## The biaxial strain in the (100) plane at which Cd3HgTe3S (Pm) reaches the volume per atom I was after

My question here is simple: what biaxial strain in the (100) plane brings the volume per atom of Cd3HgTe3S (Pm) to 31.70 Å³, give or take 0.03 Å³? To find out, I ran PET-OMAD-S calculations in UPET. The settings available to me were limited to -0.5, 0, +0.5 and +1 %.

My first run, at 0 %, gives 31.79 Å³.

So far the value was too high. It is well established that stretching a crystal usually gives it more volume, so the next setting to try was −0.5 %, and it gave 31.62 Å³. The search finishes without a match. The target of 31.70 Å³ falls between the results for the neighbouring settings −0.5 % and 0 %, yet both miss it by more than the tolerance. I would pick −0.5 %, at 31.62 Å³, as the closest, and a straight line between the two results crosses the target at roughly −0.26 %.